### Tuning the band gap of Ba2SO (R-3m) by biaxial strain in the (0001) plane

At which biaxial strain in the (0001) plane does the band gap of Ba2SO (R-3m) reach 1.97 eV, within 0.01 eV? This is answered here by calculations with PBEsol in VASP 6.6.1. For reference, the available settings are -1, 0, +1 and +2 %, and no others.

The search starts at 0 %, with a result of 1.91 eV.

That lies too low. To see how the value responds, a second run follows at +2 %, giving 2.02 eV.

A straight line through the last two runs reaches the target at about +1.1 %. The nearest available setting is +1 %, which gives 1.97 eV.

This falls within the tolerance, so the search is complete.